A volume per atom of 31.07 Å³, to within 0.80 Å³, is the aim of a search among 14 crystals of two elements. Candidates are calculated one at a time with BLYP in GPAW.

The table below gives the mean atomic mass, which is known beforehand for each candidate.

| candidate | structure | mean atomic mass (u) |
|---|---|---|
| HfN | rock salt | 96 |
| InP | zinc blende | 73 |
| CdS | wurtzite | 72 |
| ScGe | Cmcm | 59 |
| TiPd | P4/mmm | 77 |
| SnSe | rock salt | 99 |
| SiC | P6_3mc | 20 |
| CuO | P4/mmm | 40 |
| InAs | zinc blende | 95 |
| InP | wurtzite | 73 |
| AlO | CsCl type | 21 |
| BP | zinc blende | 21 |
| TiSe | CsCl type | 63 |
| NiO | rock salt | 37 |

Earlier results for crystals of two elements show that a higher mean atomic mass mostly goes with a larger volume per atom. This is used to guide the choice. For InP (wurtzite), taken first, the volume per atom is found to be 27.90 Å³. The value lies below the target. The next candidate, InAs, has a higher mean atomic mass (95 u) and yields 31.46 Å³. With this result, the search is concluded. This crystal meets the target.